# Adjustment of strain along [010] under uniaxial stress toward a set volume per atom for YScN2 (C2/m)

The aim was to find the strain along [010] under uniaxial stress at which the volume per atom of YScN2 (C2/m) reached 12.983 Å³, within 0.020 Å³. Calculations with r2SCAN in VASP were used. Runs were possible only at -4.5, -3, -1.5 and 0 %.

A first calculation at 0 % returned 13.100 Å³. It is known that stretching a crystal usually gives it more volume. Because the current value was too high, -1.5 % was chosen next. It gave 12.980 Å³. The result fell inside the tolerance, so no further runs were made. The search took two runs.